For Si2Ge (Cm), the pressure is varied until the lattice parameter b is within 0.0050 Å of 3.8556 Å. The runs use SevenNet-0 in SevenNet. No runs can be made at settings other than 0, 2, 4 and 6 GPa.

The initial run is at 0 GPa. It gives 3.8979 Å. The next run uses 2 GPa and gives 3.8656 Å. It was chosen because the value so far is too high and pressure usually shortens the lattice parameters. The previous step did not go far enough, so 6 GPa is tried next, with the result 3.8137 Å. Since the results at 2 GPa and 6 GPa bracket the target, 4 GPa is chosen next and gives 3.8390 Å. The search ends without a setting inside the tolerance. Of the two neighbours 2 GPa and 4 GPa, which bracket 3.8556 Å, the closer result comes from 2 GPa, with 3.8656 Å. Interpolating linearly between them gives about 2.8 GPa.